Calculations with PW91, run in GPAW 26.7.0, are used to find the pressure that brings the band gap of MgPbSeS (R3m) to 1.57 eV, allowing 0.01 eV either way. The choice is limited, as the calculations can be carried out only at 0, 2, 4 and 6 GPa.

Starting at 2 GPa, we obtain 1.71 eV.

So far the value is too high, and with a single run there is no telling which direction helps. At 6 GPa, the second run gives 1.57 eV.

This falls within the tolerance of the target, and the search ends after two runs.